The question here is which of 11 films with (11-20) faces has an electron affinity of 4.7 eV, within 0.1 eV. The electron affinity is calculated for one candidate at a time with PBEsol in Quantum ESPRESSO 7.5. As a starting point, the workflow draws on earlier calculations of the band gap, listed here for every candidate.

```json
[
  {"candidate": "MgCd3Te2S2(11-20)", "crystal structure": "R3m", "film": "8.7 Å", "band gap (eV)": 1.534},
  {"candidate": "Zn2Cd2SeS3(11-20)", "crystal structure": "–", "film": "8 Å, Se at the surface", "band gap (eV)": 2.092},
  {"candidate": "CdHg2S3(11-20)", "crystal structure": "P3m1", "film": "6.2 Å", "band gap (eV)": 1.080},
  {"candidate": "Al2SbP(11-20)", "crystal structure": "P3m1", "film": "8.2 Å", "band gap (eV)": 1.222},
  {"candidate": "MgCdTe2(11-20)", "crystal structure": "P3m1", "film": "6.9 Å", "band gap (eV)": 2.172},
  {"candidate": "ZnHgSeS(11-20)", "crystal structure": "P3m1", "film": "10.1 Å", "band gap (eV)": 1.021},
  {"candidate": "AlInO3(11-20)", "crystal structure": "R3m", "film": "8.1 Å", "band gap (eV)": 1.607},
  {"candidate": "KZnP(11-20)", "crystal structure": "–", "film": "8 Å, K at the surface", "band gap (eV)": 1.429},
  {"candidate": "Pb2SeS(11-20)", "crystal structure": "P3m1", "film": "5.0 Å", "band gap (eV)": 1.716},
  {"candidate": "GaInN2(11-20)", "crystal structure": "R3m", "film": "10.1 Å", "band gap (eV)": 0.689},
  {"candidate": "TaCuO3(11-20)", "crystal structure": "R-3c", "film": "5.2 Å", "band gap (eV)": 2.025}
]
```

In earlier results for films with (11-20) faces, crystals whose band gap is larger mostly have an electron affinity that is smaller, which serves as a guide for the selection. The first calculation, for TaCuO3(11-20), yields 3.7 eV. This is too low, so the next candidate should have a smaller band gap. The choice is KZnP(11-20), whose band gap is 1.429 eV, and it gives 2.4 eV. Here the rule of thumb fails: KZnP(11-20) moves the result away from the target, showing that the band gap alone does not determine it. The workflow continues with another candidate. With the last result too low, GaInN2(11-20) is chosen next for its smaller band gap of 0.689 eV. Its calculation gives 4.7 eV. The result matches the target of 4.7 eV within the tolerance, so the search stops with this crystal.